The target here is a volume per atom of 26.9 Å³ for CdS (zinc blende), accepted within 0.5 Å³. Runs at different values of the share of S replaced by Te are calculated with Stillinger-Weber in LAMMPS 22 Jul 2025 until one meets it. No run can be made at settings other than 0, 25, 50, 75 and 100 %.

The starting point is 50 %, and the result there is 29.1 Å³. This is above the target, and a single run does not show which way to move, so a second run is made at 0 %. It gives 24.8 Å³. A straight line through the last two runs reaches the target at about 24 %. The nearest available setting is 25 %, which gives 27.0 Å³. This value matches 26.9 Å³ within the tolerance, which ends the search.